This section searches for the strain along [100] under uniaxial stress that brings the mean nearest-neighbour distance of HfTi2WSi4 (Pm) to 2.486 Å, within 0.001 Å. All runs use PBEsol in GPAW 26.7.0. We can only run the calculations at -0.8, 0, +0.8 and +1.6 %.

At −0.8 %, our first run yields 2.481 Å. The current value is too low, and stretching a crystal usually moves its atoms apart. The next setting is therefore +0.8 %. It returns 2.490 Å. We fit a straight line to the last two runs and find the target at roughly +0.09 %. Running at 0 %, the nearest available setting, gives 2.487 Å. The search stops here, with three runs in total, because this value matches 2.486 Å closely enough.